**Search over biaxial strain in the (001) plane for a set volume per atom in TiCoF6 (P4/mmm)**

The aim is to find the biaxial strain in the (001) plane at which the volume per atom of TiCoF6 (P4/mmm) reaches 14.981 Å³, to within 0.040 Å³. Calculations with r2SCAN in the unnamed plane-wave code are used for this. The choice of setting is confined to -1.6, -0.8, 0, +0.8 and +1.6 %.

The search starts at −1.6 %, which gives 14.147 Å³. So far the value is too low. It is known that stretching a crystal usually gives it more volume. Accordingly, 0 % is tried next and gives 14.564 Å³. A linear estimate from the last two runs puts the target near +1.60 %. The closest setting available, +1.6 %, gives 14.991 Å³. That meets the target of 14.981 Å³ within the tolerance, and the search stops after three runs.